Among crystals of space group R3m that contain germanium: finding a crystal with a given density of states near the Fermi level

The question was which of 15 crystals of space group R3m that contain germanium had a density of states near the Fermi level of 0.243 states/eV per atom, within 0.020 states/eV per atom. We calculated the density of states near the Fermi level one candidate at a time, with r2SCAN in GPAW 26.7.0. We started from earlier results. The table gives the volume per atom for each candidate.

| candidate | volume per atom (Å³) |
|---|---|
| NbGe2Sb | 20.69 |
| ZrCoSi2Ge2 | 16.32 |
| Ge3Sn | 25.79 |
| Ge2SnPb | 30.11 |
| Cd3GeS4 | 20.40 |
| TaCoSi2Ge2 | 15.47 |
| VGe2Sb | 20.00 |
| TiCoSi2Ge2 | 15.37 |
| HfCoSi2Ge2 | 16.12 |
| SiGeSn2 | 28.05 |
| Si3Ge3PbC | 20.13 |
| CuGeAsSe | 21.82 |
| ZnGeAs2 | 22.68 |
| ZrSi3Ge3C | 18.85 |
| TaGe2Sb | 20.75 |

The choice followed earlier results for crystals of space group R3m that contain germanium. In these, the density of states near the Fermi level was mostly lower where the volume per atom was larger.

The first candidate was ZnGeAs2. Its density of states near the Fermi level came out as 0.125 states/eV per atom. The result was below the target. We chose Si3Ge3PbC, whose volume per atom was smaller at 20.13 Å³. It gave 0.126 states/eV per atom. Too low. The next candidate needed a smaller volume per atom. ZrSi3Ge3C had 18.85 Å³ and gave 0.155 states/eV per atom. Below the target. A crystal with a smaller volume per atom was needed. We took HfCoSi2Ge2 (16.12 Å³), which gave 0.252 states/eV per atom. This crystal met the target of 0.243 states/eV per atom. The search ended.